The aim is a minimum direct gap of 1.711 eV for Mg3Sb2 (P-3m1), within 0.004 eV, and the setting to vary is the biaxial strain in the (11-20) plane. Each run is an r2SCAN calculation in VASP 6.6.1. I can only run the calculation at -1, -0.5, 0, +0.5 and +1 %, so I will restrict the search to these settings.

Starting at 0 %, I find 1.747 eV.

The value is too high. With only one run I cannot yet tell in which direction to move, so I make a second run at +0.5 %, which gives 1.751 eV.

Wrong direction, then. At −1 %, on the other side, the result is 1.670 eV.

One result at −1 % and one at 0 % enclose the target. The run at −0.5 %, between the two, gives 1.713 eV.

That is within the tolerance, so I stop here.